## Finding the biaxial strain in the (0001) plane at which GaAlAs2 (P3m1) reaches a given volume per atom

Runs with GFN1-xTB in tblite 0.8.0 were made to find the biaxial strain in the (0001) plane at which GaAlAs2 (P3m1) had a volume per atom of 22.844 Å³, within 0.070 Å³. Only the settings -2, -1, 0, +1 and +2 % were available for the runs.

At -2 %, the first run gave 22.139 Å³. The run left the value too low. As stretching a crystal usually gives it more volume, the setting was moved to 0 %, and the result was 22.809 Å³. The result lay close enough to the target of 22.844 Å³, so the search stopped here.